Which of 11 films that contain magnesium has an ionisation energy of 4.435 eV, within 0.080 eV? The ionisation energy is calculated with PW91 in SIESTA, one candidate at a time. For each candidate the band gap is already known from earlier calculations:

```
candidate,crystal structure,film,band gap (eV)
MgTe(11-20),wurtzite,6.8 Å,2.8
Mg2Zn2TeSe3(11-20),–,"8 Å, Te at the surface",2.2
Mg2TeSe(11-20),–,"9 Å, Se at the surface",2.7
CaMg2Bi2(0001),P-3m1,22.8 Å,0.5
Mg2ZnO3(001),Immm,13.6 Å,1.5
MgO(001),rock salt,8.4 Å,3.8
MgZnO2(11-20),R-3m,7.5 Å,0.9
MgZnTe2(100),Pmn2_1,8.9 Å,2.4
Mg2TeS(11-20),–,"9 Å, S at the surface",2.8
MgZnSe2(11-20),–,"8 Å, Se at the surface",2.3
MgSe(11-20),wurtzite,10.5 Å,2.8
```

Among films that contain magnesium, a larger band gap mostly goes with a higher ionisation energy, according to earlier results. We use this to choose the next candidate.

For the first candidate, MgSe(11-20), the calculation gives 6.310 eV.

Too high. A smaller band gap should help, so the next candidate is MgZnO2(11-20), with a band gap of 0.9 eV. It gives 4.382 eV.

This is the crystal we were looking for, so the search ends here.